Calculations with UPET, using PET-OMat-S, are employed to determine the share of Sb replaced by As at which the formation energy of GaIn4Sb5 (Imm2) equals −0.25 eV/atom to within 0.01 eV/atom. Calculations are, however, available only at 0, 40, 60, 80 and 100 %, so the answer must be drawn from these settings alone.

A first calculation at 80 % produces −0.22 eV/atom. The value exceeds the target. Since one run alone does not reveal the direction of change, a further calculation is performed at 60 %, yielding −0.19 eV/atom. A linear estimate from the last two points places the target near 100 %, so the next run is at 100 %, the closest setting available. It gives −0.25 eV/atom. As this is within the tolerance of the target, the search is complete, having required three runs in all.